Problem: determine the share of Te replaced by S that gives SiSbTe3 (R-3) a formation energy of −0.0958 eV/atom ± 0.0200 eV/atom. Method: rev-vdW-DF2, as run in Quantum ESPRESSO 7.5. Calculations are available only at the following settings: 0, 33.3, 50, 83.3 and 100 %.

A first calculation at 100 % gives −0.4972 eV/atom. Since the first run sat at the end of the available range and fell short of the target, the remaining candidates all lie on one side. 83.3 % is taken next and yields −0.4243 eV/atom. A straight line through the last two points puts the target near 8 %. We run at 0 %, the nearest available setting, and obtain −0.0969 eV/atom. This is within the tolerance, so the search ends.

For reference, the runs described so far are listed below in chronological order.

```json
[
  {"share replaced (%)": 100, "formation energy (eV/atom)": -0.4972},
  {"share replaced (%)": 83.3, "formation energy (eV/atom)": -0.4243},
  {"share replaced (%)": 0, "formation energy (eV/atom)": -0.0969}
]
```